We sought to identify which of 14 lead vacancies has a defect formation energy of 0.8 eV, to within 0.1 eV, by calculating the defect formation energy of one candidate at a time with PBEsol in VASP.

Values of outward shift of the neighbours for each candidate, taken from earlier calculations, are listed below.

```
candidate    crystal structure                                                                defect  mean outward shift of neighbours (Å)
PbSe                 rock salt                                          Pb vacancy, cell of 31 atoms                                   0.0
PbTiO3                    P4mm                                          Pb vacancy, cell of 29 atoms                                   0.2
SnPbTe2                 P4/nmm                                          Pb vacancy, cell of 31 atoms                                   0.0
Sn2Pb3Se2S3                R3m                            Pb vacancy (site 2 of 3), cell of 29 atoms                                   0.1
Mg5Pb                      R32                                          Pb vacancy, cell of 23 atoms                                  -0.1
PbHBrO                    Pnma                                          Pb vacancy, cell of 31 atoms                                   0.3
BaPbO3                    Imma                                          Pb vacancy, cell of 29 atoms                                   0.1
Li3Pb                    Fm-3m                                          Pb vacancy, cell of 31 atoms                                   0.0
Y5Pb3                 P6_3/mcm                                          Pb vacancy, cell of 31 atoms                                   0.0
PbSnS2                    Amm2                                          Pb vacancy, cell of 23 atoms                                   0.1
CaPbF4                    R-3m  Pb vacancy, −1% biaxial strain in the (0001) plane, cell of 23 atoms                                   0.2
CdPbTeSe                   R3m  Pb vacancy, +3% biaxial strain in the (0001) plane, cell of 27 atoms                                   0.1
Pb2TeSe                     Cm                            Pb vacancy (site 6 of 6), cell of 23 atoms                                   0.0
ScNbPb2O6                 Amm2                                          Pb vacancy, cell of 29 atoms                                   0.2
```

Earlier data for lead vacancies suggest that the outward shift of the neighbours and the defect formation energy vary together: where the outward shift of the neighbours is larger, the defect formation energy is mostly higher as well. The choice of candidates followed this pattern.

The Pb vacancy in PbHBrO was calculated first, with a defect formation energy of 4.4 eV.

The result lies above the target. The next candidate, the Pb vacancy in Sn2Pb3Se2S3, has a smaller outward shift of the neighbours (0.1 Å) and gave 1.6 eV.

To lower the value, a candidate with a smaller outward shift of the neighbours was selected. The Pb vacancy in PbSe, with 0.0 Å, gave 2.4 eV.

The calculation for the Pb vacancy in PbSe moved the result in the wrong direction, showing that other factors besides the outward shift of the neighbours play a part. The search went on. With the result above the target, the search moved to the Pb vacancy in Mg5Pb, whose outward shift of the neighbours is smaller at -0.1 Å, and obtained 0.8 eV.

As the value lies within the tolerance, this is the crystal sought, found after four runs.